Finding the strain along [001] under uniaxial stress at which Ba2ZrHfO6 (P4/mmm) reaches a target density

We sought the strain along [001] under uniaxial stress at which the density of Ba2ZrHfO6 (P4/mmm) reaches 7.222 g/cm³, within 0.005 g/cm³, using PET-MAD-S 1.6+D3(BJ) calculations in UPET 0.3.1. Runs can be carried out only at 0, +0.75, +1.5 and +2.25 %, with no intermediate settings.

At +0.75 %, the initial run returns 7.258 g/cm³.

With the current value too high, the choice of the next setting follows from the fact that stretching a crystal usually lowers its density. Accordingly, +1.5 % is calculated next and yields 7.223 g/cm³.

The result lies close enough to 7.222 g/cm³ to fall within the tolerance, and no further runs are needed.